### Matching a target maximum zone-centre phonon frequency without LO shift within crystals that contain hydrogen

Target: a maximum zone-centre phonon frequency without LO shift of 1832.2 cm⁻¹, within 50.0 cm⁻¹. Candidates: 10 crystals that contain hydrogen. Each is calculated in turn with SevenNet-0 in SevenNet. Known mean atomic masses of the candidates:

| candidate | structure | mean atomic mass (u) |
|---|---|---|
| CsSrH3 | cubic perovskite | 44.71 |
| Ag3HBr2 | P-3m1 | 80.74 |
| Sr3ZnHF7 | Amm2 | 38.52 |
| Cs4HCl2F | Cmmm | 77.82 |
| YHF | half-Heusler | 36.30 |
| NbHN | Pmn2_1 | 35.97 |
| Sc2P3H3O9 | P6_3/m | 19.40 |
| LaH2 | fluorite | 46.98 |
| CsRb3H2Br2 | I4/mmm | 68.89 |
| CsBaH3 | cubic perovskite | 54.65 |

The choice of candidates relies on earlier results for crystals that contain hydrogen. There, the maximum zone-centre phonon frequency without LO shift mostly falls as the mean atomic mass rises. Those with a higher mean atomic mass mostly have a lower maximum zone-centre phonon frequency without LO shift. Sc2P3H3O9 is calculated first. It gives 2400.3 cm⁻¹. The value lies above the target. So the next candidate should have a higher mean atomic mass. YHF is chosen, at 36.30 u. Its result is 494.3 cm⁻¹. Since the value is too low, NbHN follows. Its mean atomic mass of 35.97 u is lower. The calculation gives 1472.8 cm⁻¹. After three runs, the search is closed without a result. By the guiding rule and the values obtained, the wanted crystal should have a mean atomic mass between 19.40 u and 35.97 u. No remaining candidate has a mean atomic mass in that range. The nearest value came from NbHN, at 1472.8 cm⁻¹.